Calculations with PET-MAD-S 1.6, carried out in UPET for one candidate after another, are used to find which of 16 crystals of space group P3m1 has a density of 4.293 g/cm³ within 0.200 g/cm³.

For every candidate the mean atomic mass is known in advance. The values are given below.

```
candidate	mean atomic mass (u)
Nb2V2CN3	42.72
CuPtIrRu	137.98
Ga2InBP4	48.62
Zn2AsI	83.15
Cd3TeSeS	95.98
Zn3TeSe2	80.28
MgCd2S3	57.55
Sn7C	105.37
AlGa3Sb4	90.40
Al5GaSb6	77.93
AlIn2Sb2As	95.84
HfHgSbN	128.71
Cu4BrCl3	55.05
Ga2AsP	61.34
HgSnPN	91.07
Na3Li3As2	29.95
```

Earlier results for crystals of space group P3m1 show that those with a higher mean atomic mass mostly have a higher density. This trend guides the choice of candidates.

1. A first calculation, for AlIn2Sb2As, yields a density of 5.181 g/cm³.
2. Since the value exceeds the target, the search moves to AlGa3Sb4, whose mean atomic mass of 90.40 u is lower. Its result is 5.163 g/cm³.
3. This is too high, so a crystal with a lower mean atomic mass comes next: Zn2AsI, with 83.15 u. It gives 5.005 g/cm³.
4. A linear estimate from the two latest results places the target near a mean atomic mass of 50.48 u. Among the remaining candidates, Ga2InBP4 (48.62 u) is closest, and its result is 4.185 g/cm³.

Here the target of 4.293 g/cm³ is met, and the crystal in question has been found after four runs.